**Finding the thickness of a film with (001) faces that gives CaTe (rock salt) a chosen mean nearest-neighbour distance**

The aim is to find the thickness of a film with (001) faces at which CaTe (rock salt) has a mean nearest-neighbour distance of 3.1148 Å, to within 0.0004 Å. Each trial setting is calculated with PBEsol using GPAW 26.7.0. Runs are available at 9.4, 12.6, 15.7 and 18.9 Å and at no other settings.

Starting at 18.9 Å, we get a result of 3.1221 Å. With the first run at a limit of the range and its value too high, the remaining choices all lie on one side. The run at 12.6 Å yields 3.1140 Å. Since the results at 12.6 Å and 18.9 Å bracket the target, we try 15.7 Å, which lies between the two, and get 3.1150 Å. That is within the tolerance, and the search stops here, after three runs in total.